At which pressure does the lattice parameter c of PdS (P4_2/m) reach 6.611 Å, within 0.008 Å? We answer this with PBE calculations in CP2K. We can only run the calculation at 0, 3, 6 and 12 GPa. No other settings are available.

At 0 GPa, the first run gives 6.704 Å. With the value too high, and knowing that pressure usually shortens the lattice parameters, we choose 3 GPa. This run gives 6.656 Å.

Fit a straight line to the last two points. It predicts the target at about 5.8 GPa. So we try 6 GPa, which gives 6.614 Å. It is within the tolerance. So three runs were enough to reach the target.